### A wanted volume per atom among crystals that contain barium: search notes

Aim: find which of 10 crystals that contain barium reaches a volume per atom of 13.4 Å³, give or take 0.5 Å³. Method PET-MAD-S 1.6+D3(BJ), program UPET 0.3.1, one crystal at a time.

The mean atomic mass is already known for every candidate:

```
candidate     structure  mean atomic mass (u)
BaSrHN               Cm                 59.99
Ba7SrZn4S12          Pm                 70.63
BaS            P6_3/mmc                 84.70
BaCaNCl             R3m                 56.72
BaSr7Zn4S12          Pm                 58.20
BaGaGeH            P3m1                 70.17
Ba5Sr3Zn4S12         Pm                 66.49
Ba2H3Se6N         P-62m                 63.79
BaMgC2O6           R-3m                 28.17
BaSnF4           P4/nmm                 55.34
```

In earlier results for crystals that contain barium, mean atomic masses and volumes per atom mostly rise together, a higher mean atomic mass with a larger volume per atom. That guides which candidate I try. I begin with Ba7SrZn4S12 and get 25.9 Å³. Above target, so I go to BaSnF4, with a lower mean atomic mass of 55.34 u, and get 16.8 Å³. Too high. I switch to a lower mean atomic mass, choosing BaMgC2O6 at 28.17 u: 12.0 Å³. Stopping the search. The rule I followed, together with the results so far, points to a mean atomic mass between 28.17 u and 55.34 u for the crystal I am after. I have no untried candidate in that window. Of everything I computed, BaMgC2O6 came closest, at 12.0 Å³.